I looked for a formation energy of -1.286 eV/atom, within 0.050 eV/atom, among 13 crystals that contain niobium. Each candidate was calculated in turn, using PET-MAD-S 1.6 in UPET 0.3.1.

Earlier calculations give the mean nearest-neighbour distance for each candidate:

| candidate | mean nearest-neighbour distance (Å) |
|---|---|
| TiNbS4 (Pmn2_1) | 2.41 |
| Zr2HfTiNb2N6 (Amm2) | 2.19 |
| Nb8AsP7 (C2) | 2.54 |
| TaNb2VN4 (Pmm2) | 2.18 |
| NbN (WC type) | 2.24 |
| Ta5NbN6 (Cm) | 2.08 |
| NbMoTe3 (P2_1/m) | 2.73 |
| HfTaNb2MoC5 (Imm2) | 2.22 |
| Zr2HfNb2N5 (Cm) | 2.21 |
| Nb2AsP (Cm) | 2.56 |
| Ta2Nb3C5 (P-6m2) | 2.27 |
| Zr3Nb3C2N4 (P4mm) | 2.23 |
| Nb3W2 (Fmmm) | 2.76 |

For crystals that contain niobium, earlier results show a clear trend. A larger mean nearest-neighbour distance usually means a higher formation energy. So I picked candidates with that in mind. The first candidate was TaNb2VN4. Its formation energy came out at -1.347 eV/atom. The value was too low, so the next candidate needed a larger mean nearest-neighbour distance. Zr2HfNb2N5 has 2.21 Å. Its result was -1.651 eV/atom. With Zr2HfNb2N5 the result moved the wrong way. So mean nearest-neighbour distance isn't the only factor. I continued from there. Since we fell short, the next candidate is TiNbS4, whose mean nearest-neighbour distance is larger at 2.41 Å. It comes out at -1.259 eV/atom. This one fits, so I stopped here.